This section looks for the thickness of a film with (110) faces at which MgO (rock salt) has a mean nearest-neighbour distance of 2.0860 Å. A deviation of 0.0010 Å is allowed. The calculations use MACE-MPA-0 in MACE. Results can be computed for 4.5, 10.4, 16.4 and 22.3 Å, but not for any other setting.

I started at 22.3 Å. This gives 2.0925 Å. A value above the target at the end of the range leaves only one direction open. The run with 10.4 Å comes next and gives 2.0704 Å. The target is bracketed by the runs at 10.4 Å and 22.3 Å. A run in between, at 16.4 Å, gives 2.0861 Å. The search ends here. The setting 16.4 Å gives 2.0861 Å, which meets the target.